Searching among crystals of space group Pmm2 for a target effective electron mass

Among 9 crystals of space group Pmm2, we look for one with an effective electron mass of 0.13 mₑ, within 0.02 mₑ. Each candidate is calculated in turn, using PBE in Quantum ESPRESSO.

For reference, the table below lists the band gap of every candidate, taken from earlier calculations.

| candidate | band gap (eV) |
|---|---|
| NbPb2BiO6 | 1.6 |
| Sc2AlGaIn2N6 | 1.5 |
| Mg2Cd2Te2SeS | 1.1 |
| MgZnSeS | 2.0 |
| CsYSO | 1.5 |
| LiHf2AlO6 | 2.3 |
| MgZn3Se4 | 1.4 |
| MgZn2HgSe4 | 0.6 |
| KScHf2O6 | 2.9 |

The choice is guided by what earlier results show for crystals of space group Pmm2, namely that a larger band gap mostly comes with a larger effective electron mass. We calculate Sc2AlGaIn2N6 first and obtain 0.17 mₑ. That is too high, so next we take a crystal with a smaller band gap: MgZn3Se4, whose band gap is 1.4 eV. It gives 0.12 mₑ. That matches 0.13 mₑ within the tolerance, so this crystal is the one sought, found after two runs.